We searched 13 point defects in crystals that contain silicon for a maximum gap near the Fermi level of 1.210 eV within 0.090 eV, calculating one candidate at a time with PBE in VASP 6.6.1. From earlier calculations, the candidates have the following distances to the site's neighbours:

| candidate | crystal structure | defect | mean distance to neighbours (Å) |
|---|---|---|---|
| Si2GeN4 | Pm | 12.5% C | 1.8303 |
| Si | Cmcm | As-doped, cell of 36 atoms | 2.4512 |
| Si2GeSnO8 | Pmmm | In-doped, cell of 48 atoms | 2.0667 |
| Si4SnC5 | R3m | Ga-doped, cell of 40 atoms | 2.0043 |
| Si5Ge | P2/m | Al-doped, cell of 24 atoms | 2.4439 |
| SiGeO4 | P-42_1m | Al-doped, cell of 24 atoms | 1.8929 |
| Si3Ge3N8 | Imm2 | In-doped, cell of 28 atoms | 2.0816 |
| TiSiO4 | Pnc2 | V-doped, cell of 24 atoms | 1.9431 |
| BaSi2 | Pnma | As-doped, cell of 24 atoms | 2.4752 |
| Si2PbN4 | I-42d | Ga-doped, cell of 28 atoms | 1.9537 |
| Si3GeO8 | P2/m | 12.5% N | 1.8336 |
| ZrHfSi2O8 | I-4m2 | 4.17% N | 1.7179 |
| SiC | P6_3mc | In-doped, cell of 32 atoms | 2.1321 |

Following earlier results for point defects in crystals that contain silicon, in which a larger distance to the site's neighbours mostly came with a smaller maximum gap near the Fermi level, the choice is made accordingly.

1. We start with Ga-doped Si2PbN4, which gives 0.954 eV.
2. Below the target, hence Al-doped SiGeO4 next, whose distance to the site's neighbours of 1.8929 Å is smaller. Result: 2.693 eV.
3. By a straight line through the last two results, the target lies at a distance to the site's neighbours of about 1.9447 Å. The closest remaining crystal, V-doped TiSiO4 (1.9431 Å), gives 1.200 eV.

That matches 1.210 eV within tolerance, and this crystal is the one looked for, found after three runs.